The strain normal to the plane of Se (P3_221) depends on the biaxial strain in the (10-10) plane. Using PET-OMat-S+D3(BJ) in UPET, we search for the setting that brings it to -1.590 %, within 0.200 %. The setup permits calculations at -1.6, -0.8, +0.8 and +1.6 %, and no other values can be chosen.

A first calculation is made at -0.8 %. The result is 0.989 %. Because the current value is too high and a crystal that is stretched in a plane usually gets thinner across it, the setting is moved accordingly. The run at +1.6 % gives -2.163 %.

The last two runs suggest, by a linear estimate, a setting of about +1.16 %. The closest one available is +0.8 %, and it yields -1.077 %. Although the target of -1.590 % lies between the results for +0.8 % and +1.6 %, which are adjacent among the available settings, neither is close enough. Setting +0.8 % comes closest, with -1.077 %. Interpolating linearly, the target would be reached at about +1.18 %.

For reference, the following table summarises every run in the sequence in which it was performed.

```
strain (%)  normal strain (%)
-0.8                    0.989
1.6                    -2.163
0.8                    -1.077
```